# Finding the biaxial strain in the (100) plane at which NaCa2LaTi4O12 (P-42m) reaches a given mean nearest-neighbour distance

Calculations with PBE in the unnamed plane-wave code are used to find a biaxial strain in the (100) plane for NaCa2LaTi4O12 (P-42m). At that setting, the mean nearest-neighbour distance should equal 2.0547 Å within 0.0010 Å. Calculations are available only at the following settings: -0.8, 0, +0.8 and +1.6 %.

The search starts at 0 %, which gives 2.0653 Å. So far the result is too high. It is known that stretching a crystal usually moves its atoms apart. The search therefore moves to −0.8 %. The value there is 2.0544 Å. This is within the tolerance. No further run is needed. An interpolation between the runs places the exact value of 2.0547 Å at about −0.778 %.